Pressure and the minimum direct gap of Sn3Se4S2 (R3)

At which pressure does the minimum direct gap of Sn3Se4S2 (R3) come to 1.47 eV, within a tolerance of 0.01 eV? This is established through calculations with HSE06@PBE using GPAW 26.7.0. The atomic positions and cell shapes were taken from earlier relaxations carried out with PBE+D3(BJ). Calculations can be performed only at the following settings: 0, 0.5, 1, 1.5 and 2 GPa.

The search begins at 0 GPa, where the result is 1.53 eV.

At the limit of the range the value obtained was higher than required. The search therefore moves inward to 1 GPa, for which the calculation gives 1.47 eV.

The target is thereby reached within the tolerance, and the search closes after two runs.